The question is at which thickness of a film with (11-20) faces the mean nearest-neighbour distance of ZnCuO2 (P3m1) reaches 1.863 Å, to within 0.002 Å. We answer it by calculation with PBEsol in VASP. It is worth stating the constraint explicitly: the only settings available for runs are 4.8, 6.4, 8 and 9.6 Å.

The first run, at 8 Å, gives 1.892 Å. That is too high, and from one run we cannot tell which way to go. So we try 6.4 Å as well, which gives 1.876 Å. Since the change went the right way but not far enough, the next run is at 4.8 Å. It gives 1.863 Å. This is within the tolerance, and the search is complete after three runs.